### How to tune the band gap of ZnCdSnO4 (Pmc2_1) through the pressure

Here we search for the pressure that gives ZnCdSnO4 (Pmc2_1) a band gap of 0.806 eV, to within 0.010 eV. The calculations are done with PBE, using GPAW. It helps to know from the start that runs are possible only at 0, 4, 8 and 16 GPa and at no setting in between.

The first run, at 16 GPa, gives 0.929 eV.

With 8 GPa, the next run gives 0.809 eV. We chose this setting because the first run, made at one end of the range, gave a value that was too high, which leaves only the settings on one side. Because this is within the tolerance, the search is finished after two runs.